# A search through crystals that contain germanium for a specific maximum zone-centre phonon frequency without LO shift

The question is which of 13 crystals that contain germanium has a maximum zone-centre phonon frequency without LO shift of 462.36 cm⁻¹, within 30.00 cm⁻¹. The maximum zone-centre phonon frequency without LO shift is calculated with PET-MAD-S 1.6 in UPET 0.3.1, one candidate at a time.

Previous calculations have already provided the volume per atom of all candidates, as shown here:

```
candidate	volume per atom (Å³)
Nb5Ge2SnC2 (R3m)	17.9
HfSiGePbO8 (P-1)	10.8
SiGe3 (R-3m)	22.2
Ge5Pb3 (P3m1)	28.9
ScGaGeS4 (I-4m2)	19.5
Ta4GeC3 (P-43m)	16.3
Nb2Mo2Si7Ge (P4mm)	14.1
SiGe2SnO8 (Immm)	9.6
GePbB12 (P4/mmm)	10.2
W3Si5Ge (Imm2)	13.6
ZrGe (rock salt)	20.4
InPd4Ge (P-6m2)	15.8
GeSn2Pb (Pmm2)	33.9
```

Earlier results for crystals that contain germanium show that those with a larger volume per atom mostly have a lower maximum zone-centre phonon frequency without LO shift. That is a useful guide when choosing the next candidate.

For Nb2Mo2Si7Ge, the first one tried, the maximum zone-centre phonon frequency without LO shift is 413.45 cm⁻¹.

Too low. A smaller volume per atom should help, so HfSiGePbO8 is next, with a volume per atom of 10.8 Å³, and it gives 821.04 cm⁻¹.

Drawing a straight line through the last two points, the target sits near a volume per atom of 13.7 Å³. The closest remaining crystal is W3Si5Ge, at 13.6 Å³, which gives 450.00 cm⁻¹.

So this crystal is the one, found after three runs.